# A numerical search through crystals of space group I-42m that contain tellurium for a wanted formation energy

Which of 10 crystals of space group I-42m that contain tellurium has a formation energy of -0.1785 eV/atom, within 0.0070 eV/atom? I calculate the formation energy candidate by candidate with PET-OMat-S in UPET 0.3.1.

For each candidate the mean nearest-neighbour distance is available from earlier calculations and is listed here.

```
candidate,mean nearest-neighbour distance (Å)
CoCu2SiTe4,2.57
ZnAu2SnTe4,2.74
ZnCdHg2Te4,2.76
ZnCu2GeTe4,2.60
Ga2TlCuTe4,2.72
Cu2HgGeTe4,2.64
Cu3PTe4,2.56
Ag2HgSiTe4,2.67
CdAu2GeTe4,2.73
CdCu2SiTe4,2.62
```

For crystals of space group I-42m that contain tellurium, earlier results show the mean nearest-neighbour distance and the formation energy mostly moving in opposite directions: a larger mean nearest-neighbour distance, a lower formation energy. I choose the candidates with this in mind.

I begin with ZnCdHg2Te4 and obtain a formation energy of -0.3073 eV/atom. The value is below the target. I move to Ag2HgSiTe4, whose mean nearest-neighbour distance is smaller (2.67 Å), and obtain -0.1152 eV/atom. From a straight line through the previous two points, I expect the target at a mean nearest-neighbour distance of roughly 2.70 Å. I calculate Ga2TlCuTe4 (2.72 Å), the nearest one left, and obtain -0.1733 eV/atom. This is the crystal sought. The search is complete.